Which of 17 crystals that contain germanium has a minimum direct gap of 3.70 eV, within 0.20 eV, is examined here with RPBE in GPAW 26.7.0, the minimum direct gap being calculated for one candidate at a time. Prior to these calculations, the structures were relaxed with PBE.

Known values of the mean atomic mass for the candidates are collected in the following table.

| candidate | structure | mean atomic mass (u) |
|---|---|---|
| Zr3GeO8 | I-42m | 40 |
| SiGe2 | P3m1 | 58 |
| SiGeN2O | P2_1 | 29 |
| GeO2 | Pbcn | 35 |
| SiGeO4 | P2_1 | 27 |
| GeCO4 | C2 | 25 |
| Si4GeSnN8 | Pm | 30 |
| SiGe | R-3m | 50 |
| Ge8Te3Se3S2 | Pmm2 | 79 |
| GeSe2 | I-42d | 77 |
| Sc2GeTe2Se2 | Imm2 | 82 |
| Si3GeO8 | C2 | 24 |
| Si4Ge5Sn | Imm2 | 59 |
| GeO2 | rutile | 35 |
| SiGeO4 | Cmmm | 27 |
| Ge3TeSeS | Cm | 76 |
| ZrGeO4 | Pmn2_1 | 38 |

In earlier results for crystals that contain germanium, crystals with a higher mean atomic mass were mostly found to have a smaller minimum direct gap, and this was taken into account in choosing the next candidate.

A value of 1.81 eV is found for the first candidate, ZrGeO4.

This result is too low, so a crystal with a lower mean atomic mass is taken next: Si3GeO8, with a mean atomic mass of 24 u. It gives 4.84 eV.

Linear estimation based on the previous two results points to a mean atomic mass of about 29 u. Accordingly, SiGeN2O, with 29 u, is calculated next, giving 3.74 eV.

The target of 3.70 eV is reached by SiGeN2O, which gives 3.74 eV.